We want to find, among 9 crystals of space group P3m1, a crystal whose band gap is 0.91 eV, allowing 0.10 eV. The band gap is calculated for one candidate after another with AM05 in VASP 6.6.1. For the structures themselves we relied on a previous relaxation with PBEsol. The following table shows the mean atomic mass, which is known for every candidate.

```json
[
  {"candidate": "LaYO3", "mean atomic mass (u)": 55.2},
  {"candidate": "ScAl2GaN4", "mean atomic mass (u)": 28.1},
  {"candidate": "Ga3As2P", "mean atomic mass (u)": 65.0},
  {"candidate": "TaWC", "mean atomic mass (u)": 125.6},
  {"candidate": "TiSiC2", "mean atomic mass (u)": 25.0},
  {"candidate": "ZrSiC2", "mean atomic mass (u)": 35.8},
  {"candidate": "HgCdSe2", "mean atomic mass (u)": 117.7},
  {"candidate": "Co3Ni4Cu3", "mean atomic mass (u)": 60.2},
  {"candidate": "HfSiC2", "mean atomic mass (u)": 57.6}
]
```

In earlier results for crystals of space group P3m1, the mean atomic mass and the band gap mostly move in opposite directions: a higher mean atomic mass tends to come with a smaller band gap. This informs which candidate we take.

First we calculate LaYO3 and obtain 4.06 eV.

That is too high, so we turn to a crystal with a higher mean atomic mass: TaWC, whose mean atomic mass is 125.6 u. It gives 0.00 eV.

Treating the last two results as lying on a straight line, we expect the target near a mean atomic mass of 109.8 u. We take HgCdSe2, whose mean atomic mass of 117.7 u is closest, and get 0.00 eV.

We are below the target, so we move to a lower mean atomic mass and take Ga3As2P (65.0 u). The result is 0.85 eV.

The search is complete after four runs, since this crystal meets the requirement.